Which of 8 point defects in crystals that contain niobium has a defect formation energy of 1.3 eV, within 0.3 eV? To find out, we run PBEsol calculations in the unnamed plane-wave code, one candidate per run.

We can write down the maximum shift of a host atom for each candidate, since earlier calculations already give it:

```
candidate   crystal structure                                             defect  max. shift of a host atom (Å)
Ba2NbGaO6              P4/mmm                       Ba vacancy, cell of 29 atoms                           0.11
NbMoN2                  P-6m2                       Nb vacancy, cell of 35 atoms                           0.09
K2TaNbO6                   Cm          O vacancy (site 4 of 4), cell of 29 atoms                           0.15
Ta2Nb4C3                   Cm         Ta vacancy (site 2 of 2), cell of 26 atoms                           0.09
Ti3NbSi3Ge                 Pm         Si vacancy (site 2 of 3), cell of 31 atoms                           0.11
TaNb3Al12                P2/m  Ta-on-Al antisite (site 3 of 6), cell of 32 atoms                           0.06
TiNbAl12W2               Pmmm  Ti-on-Al antisite (site 4 of 6), cell of 32 atoms                           0.08
La3NbO7                  Cmcm                       Nb vacancy, cell of 43 atoms                           0.39
```

So for point defects in crystals that contain niobium, earlier results say the maximum shift of a host atom and the defect formation energy mostly rise together. A larger maximum shift of a host atom tends to mean a higher defect formation energy, and we pick on that basis.

1. We start with the Ti-on-Al antisite in TiNbAl12W2, whose defect formation energy comes out as 0.5 eV.
2. The result lies below the target. The next candidate therefore has a larger maximum shift of a host atom, namely the Nb vacancy in NbMoN2 at 0.09 Å, and gives 1.4 eV.

So this is the crystal we were looking for.